# Search among crystals of three elements for a set effective hole mass

Which of 15 crystals of three elements has an effective hole mass of 1.62 mₑ, to within 0.08 mₑ? Each candidate is calculated in turn with PBE in GPAW 26.7.0.

Previously calculated values of the band gap are as follows for each candidate.

```
candidate  structure  band gap (eV)
TaBiSe4         C2/c           0.47
SnSiO4       P-42_1m           1.77
PbGeO3           R32           0.97
InBN2          P-4m2           0.72
TiSiO4          P321           3.56
TaVO5             Cm           1.64
B2PN             R3m           0.31
V2Cd2O7         C2/m           2.38
Zn3CdSe4        Amm2           0.83
LiZnF3          Pnma           4.00
CsKTe3        Cmc2_1           0.44
LiGaTe2        I-42d           1.63
Cs3PBr6        Fm-3m           2.57
Al3As2P       C222_1           1.49
WSnO5         Pmn2_1           0.90
```

For crystals of three elements, previous results suggest that the effective hole mass is mostly larger when the band gap is larger, and the candidates are chosen with this in mind. The search starts with PbGeO3, which gives 0.80 mₑ. As the result is too low, the search moves to a larger band gap, choosing SnSiO4 (1.77 eV). This gives 1.59 mₑ. With this result the crystal sought has been found, and the search ends.